I looked for the biaxial strain in the (100) plane at which TiFe2O5 (Cmcm) has a volume per atom of 10.95 Å³, within 0.04 Å³. The runs used rigid-ion Morse in LAMMPS 22 Jul 2025. Keep in mind that the settings are limited to -1.5, 0, +1.5 and +3 %.

I started at 0 %. That gave 11.05 Å³.

So far the value is too high. Since stretching a crystal usually gives it more volume, the next setting should be -1.5 %. It gives 10.86 Å³. Neither -1.5 % nor 0 % is within the tolerance, though 10.95 Å³ lies between their results. They are neighbours, so nothing is left to try. The nearer one is -1.5 %, at 10.86 Å³. A linear estimate gives about -0.8 %.